Which of 10 crystals that contain aluminium has a minimum direct gap of 1.7 eV, within 0.1 eV? To answer this, vdW-DF-cx calculations in SIESTA 5.4.2 were run for one candidate at a time.

The table below records the formation energy of each candidate, taken from earlier calculations.

\begin{tabular}{lr}
\hline
candidate & formation energy (eV/atom) \\
\hline
Al3SbAs2 (I-4m2) & -0.350 \\
ZnAl4CdO8 (F-43m) & -2.700 \\
LiNbAlBiO6 (Pm) & -2.533 \\
Al3CuP2Se2 (P-4m2) & -0.585 \\
Al4SbAs2P (R3m) & -0.392 \\
ScAlBi2O6 (P4/mmm) & -2.385 \\
LaYAl2Se6 (R32) & -1.369 \\
AlCdSbSe (R3m) & -0.382 \\
AlInO3 (R-3c) & -2.522 \\
Al3SbAs2 (P3m1) & -0.345 \\
\hline
\end{tabular}

Earlier data on crystals that contain aluminium linked a higher formation energy with a smaller minimum direct gap in most cases. This relation, limited to crystals that contain aluminium, directed the search.

The first candidate was LaYAl2Se6, with a calculated minimum direct gap of 0.7 eV. Since the value fell short of the target, AlInO3 was chosen for its lower formation energy of −2.522 eV/atom. Its result was 2.0 eV. A straight line through the last two results put the target at a formation energy of about −2.256 eV/atom. Of the remaining candidates, ScAlBi2O6 came nearest (−2.385 eV/atom) and gave 1.1 eV. After three runs, no crystal was found. The results and the search rule placed the formation energy of the wanted crystal between −2.522 eV/atom and −2.385 eV/atom, and none of the remaining candidates lay in that interval. The nearest value came from AlInO3, with 2.0 eV.